For Tc (hcp), which thickness of a film with (10-10) faces brings the density of states near the Fermi level to 0.964 states/eV per atom, within 0.010 states/eV per atom? We calculate it with PBEsol, using VASP 6.6.1. Any run has to use one of 4.7, 7.1, 9.4 and 11.8 Å. Settings in between are not available.

The first calculation is at 7.1 Å, and it gives 1.106 states/eV per atom. That is too high. One run does not tell us which way to go, so we try 4.7 Å next and get 1.164 states/eV per atom. That step went the wrong way, so we try 9.4 Å, on the other side. It gives 1.077 states/eV per atom. Right direction, too short a step. At 11.8 Å, further on, we get 0.964 states/eV per atom. 0.964 states/eV per atom at 11.8 Å is close enough to 0.964 states/eV per atom, reached after four runs.